Which of the crystals that contain gallium has the desired band gap?

Among 14 crystals that contain gallium, the search is for a crystal with a band gap of 1.159 eV, allowing 0.100 eV. Each candidate's band gap is computed in turn with HSE06+D3(BJ) in VASP 6.6.1. Relaxation of the crystal structures preceded these calculations and was carried out with r2SCAN+D3(BJ). As a guide, the following table gives the mean atomic mass of each crystal, already known.

```
candidate,structure,mean atomic mass (u)
Ga7InSe8,Cm,77.17
GaS,R-3m,50.89
Ga2TeSe,P-3m1,86.50
GaIn7Se8,Cm,94.08
GaIn3S4,Cm,67.80
GaSe,P-6m2,74.35
GaTe,NiAs type,98.66
GaInS2,P6_3mc,62.17
GaInS2,C2/m,62.17
GaSe,P6_3/mmc,74.35
GaSe,R-3m,74.35
GaSe,P6_3mc,74.35
GaInS3,Cmc2_1,56.14
GaS,R3m,50.89
```

Earlier results for crystals that contain gallium show that those with a higher mean atomic mass mostly have a smaller band gap, and this guides the choice among the candidates. Beginning with GaIn3S4, the band gap is found to be 1.748 eV. Too high, then. Moving to a higher mean atomic mass leads to Ga7InSe8 (77.17 u), for which the calculation returns 1.680 eV. The result exceeds the target, and the search turns to a higher mean atomic mass. The choice is Ga2TeSe, at 86.50 u, which yields 1.321 eV. Linear estimation gives a mean atomic mass of about 90.71 u for the target. Among the candidates left, GaIn7Se8 lies nearest at 94.08 u, and its result is 1.152 eV. This crystal is therefore the one sought, and the search ends here.